Searching among crystals that contain zirconium for a chosen elastic constant C33

The task is to find, among 11 crystals that contain zirconium, one whose elastic constant C33 equals 264.91 GPa to within 10.00 GPa. Candidates are calculated one after another with MACE-MPA-0+D3(BJ), using MACE 0.3.16.

The table below lists the candidates together with their formation energy, as obtained in earlier calculations.

```json
[
  {"candidate": "ZrHf4Ti3S16 (P-3m1)", "formation energy (eV/atom)": -1.5572},
  {"candidate": "Zr2Hf3Se10 (P-3m1)", "formation energy (eV/atom)": -1.3682},
  {"candidate": "ZrPbBi2O6 (R3)", "formation energy (eV/atom)": -1.9809},
  {"candidate": "Zr2TiSe3S3 (P3m1)", "formation energy (eV/atom)": -1.4108},
  {"candidate": "Sr3ZrTi2O9 (P-3m1)", "formation energy (eV/atom)": -3.3980},
  {"candidate": "ZrGeO4 (P-42_1m)", "formation energy (eV/atom)": -2.6199},
  {"candidate": "ZrGeO4 (I-4m2)", "formation energy (eV/atom)": -2.5901},
  {"candidate": "ZrHfO4 (P-4m2)", "formation energy (eV/atom)": -3.6603},
  {"candidate": "Ce3ZrO8 (P4/mmm)", "formation energy (eV/atom)": -3.6270},
  {"candidate": "ZrTiSe2S2 (P3m1)", "formation energy (eV/atom)": -1.3709},
  {"candidate": "ZrHfSeS3 (P3m1)", "formation energy (eV/atom)": -1.5971}
]
```

In crystals that contain zirconium, as earlier calculations show, a higher formation energy mostly coincides with a lower elastic constant C33. The search takes this tendency as its guide.

The first calculation, for Ce3ZrO8, yields 394.44 GPa.

With the value above the target, ZrGeO4 (I-4m2) is chosen for its higher formation energy of -2.5901 eV/atom. Its result is 238.84 GPa.

A linear estimate from the last two results gives a formation energy of about -2.7638 eV/atom. ZrGeO4 (P-42_1m) is nearest among those left. Its formation energy is -2.6199 eV/atom, and it gives 382.26 GPa.

No crystal emerged from this search. According to the results and the rule that steered it, the crystal in question ought to have a formation energy of between -2.6199 eV/atom and -2.5901 eV/atom, but none of the candidates still untried lies there. The nearest value, 238.84 GPa, belonged to ZrGeO4 (I-4m2).